Search over strain along [001] under uniaxial stress for SrZrTiPbO6 (P4mm). Goal: minimum direct gap = 3.912 eV within 0.010 eV. Runs: HSE06, VASP. Relaxation was done separately, with PBEsol. Runs are available only at -3, -1.5, 0, +1.5 and +3 %.

The first calculation, at 0 %, gives 3.819 eV. To see which way to go from a value that is too low, run at +3 %. It gives 3.937 eV. Bracketed by 0 % and +3 %. Run at +1.5 %, in between: 3.877 eV. Result: no setting qualifies. Closest is +3 % with 3.937 eV. The target of 3.912 eV lies between the values for +1.5 % and +3 %, two neighbouring settings, and interpolating linearly between them places it at about +2.4 %.